## Screening crystals that contain selenium for a target band gap

I ask which of 12 crystals that contain selenium has a band gap of 2.32 eV, within 0.10 eV, and calculate the band gap for one candidate at a time with PBEsol+D3(BJ) in GPAW. The structures used here had been relaxed beforehand with r2SCAN, not with the method of the calculations themselves.

For every candidate I already have the mean atomic mass, as the following table shows.

| candidate | mean atomic mass (u) |
|---|---|
| MgSe (P4_2/mnm) | 51.64 |
| LiInSe2 (Pna2_1) | 69.93 |
| Be2TeSe (I-42d) | 56.15 |
| BeSe (zinc blende) | 43.99 |
| Mg4Te2SeS (P-42m) | 57.93 |
| Mg3Zn3Se4S2 (P-4m2) | 54.09 |
| Li6SeC (P-6m2) | 16.58 |
| ZnHgSe2 (P6_3mc) | 105.98 |
| Ag6SbPSe6 (R3) | 90.98 |
| Sr2Cu2SeSF2 (P4mm) | 56.42 |
| Mg3ZnSe2S2 (C2) | 45.04 |
| Bi2SeO2 (I4/mmm) | 105.79 |

For crystals that contain selenium, earlier results show that a smaller band gap mostly comes with a higher mean atomic mass. This guides my choice among the candidates. The first candidate is BeSe, and its band gap comes out as 3.84 eV. The value exceeds the target. Next comes LiInSe2, with a higher mean atomic mass of 69.93 u, and it gives 1.62 eV. On a straight line through the last two results the target lies at a mean atomic mass of about 61.75 u, so I go to Mg4Te2SeS, which comes nearest among the rest at 57.93 u. It yields 1.69 eV. That is too low, so I turn to a crystal with a lower mean atomic mass: Mg3ZnSe2S2, whose mean atomic mass is 45.04 u. It gives 2.46 eV. A straight line through the last two results puts the target at a mean atomic mass of about 47.38 u. Of the candidates left, MgSe comes nearest with 51.64 u, and it gives 2.39 eV. This crystal meets the target of 2.32 eV, so the search ends here.